Solving for the share of Rb replaced by Ag at which RbBr (rock salt) reaches a target longitudinal speed of sound

The target is a longitudinal speed of sound of 3.066 km/s for RbBr (rock salt), within 0.030 km/s. The setting to vary is the share of Rb replaced by Ag. Each run uses PET-OMAD-S in UPET. We can run the calculation at 0, 25, 75 and 100 %, and at no other setting.

At 75 %, the first run yields 2.889 km/s.

The value is too low. With one run, the direction is unclear. We add a run at 0 %, with result 2.506 km/s.

The direction was wrong. The next setting is 100 %, on the opposite side. It yields 3.045 km/s.

The target of 3.066 km/s is met within the tolerance. The search stops here.